### Mean nearest-neighbour distance of Si (P6_3/mmc) as a function of strain along [1-100] under uniaxial stress

The aim is to find the strain along [1-100] under uniaxial stress at which the mean nearest-neighbour distance of Si (P6_3/mmc) equals 2.3723 Å to within 0.0010 Å. Calculations were performed with SCC-DFTB in DFTB+. Calculations are available only at -1.2, 0, +1.2 and +2.4 %.

The search starts at 0 %, with a result of 2.3635 Å.

The result is too low. The side of the next step is fixed by the fact that stretching a crystal usually moves its atoms apart, and the run at +1.2 % gave 2.3676 Å.

A linear estimate based on the last two runs gives about +2.6 %. Of the available settings, +2.4 % is closest. It yields 2.3719 Å.

With this result inside the tolerance, the search is complete. It required three runs.